The aim is to find, among 13 crystals of space group P-4m2 that contain arsenic, one with a maximum zone-centre phonon frequency without LO shift of 336.42 cm⁻¹, within 10.00 cm⁻¹. Candidates are calculated one by one with PET-MAD-S 1.6 in UPET.

The table lists the bulk modulus of every candidate, taken from earlier calculations.

```
candidate,bulk modulus (GPa)
Al4As3P,70.3
Ga3AgAs2Te2,52.9
GaAlAs2,66.6
InBAsP,92.6
AlIn5As6,57.7
GaInAs2,58.2
In2BiAs,54.1
CdPbAs2,50.1
Al2AsP,72.5
Na2MgZnAs2,41.5
Al4AsP3,76.2
Ga2SbAs,55.9
AlInAs2,62.8
```

Trend from earlier results, limited to crystals of space group P-4m2 that contain arsenic: higher bulk modulus, mostly higher maximum zone-centre phonon frequency without LO shift. Candidates are picked accordingly.

1. The first candidate is GaAlAs2, with a calculated maximum zone-centre phonon frequency without LO shift of 366.71 cm⁻¹.
2. Too high. The next choice is GaInAs2, whose bulk modulus is lower at 58.2 GPa. It yields 238.65 cm⁻¹.
3. Joining the last two results by a straight line, the target corresponds to a bulk modulus near 64.6 GPa. Next is AlInAs2, at 62.8 GPa, giving 348.97 cm⁻¹.

The search stops here with no match. For the bulk modulus, the results so far and the search rule give a range of 58.2 GPa to 62.8 GPa, which contains no untried candidate. In total, three runs were made, and the closest was AlInAs2 with 348.97 cm⁻¹.